## The biaxial strain in the (0001) plane at which In6As5P (P3m1) reaches the wanted mean nearest-neighbour distance

I looked for the biaxial strain in the (0001) plane at which In6As5P (P3m1) has a mean nearest-neighbour distance of 2.613 Å, within 0.002 Å. The runs used PET-OMAD-S in UPET. The calculations can only be done at -2.4, -1.2, 0, +1.2 and +2.4 %, so those are the values to pick from.

The first run, at +1.2 %, gave 2.623 Å. So far the value is too high. Since stretching a crystal usually moves its atoms apart, the next setting should be 0 %. It gives 2.613 Å. This lies within the tolerance of the target. The search took two runs.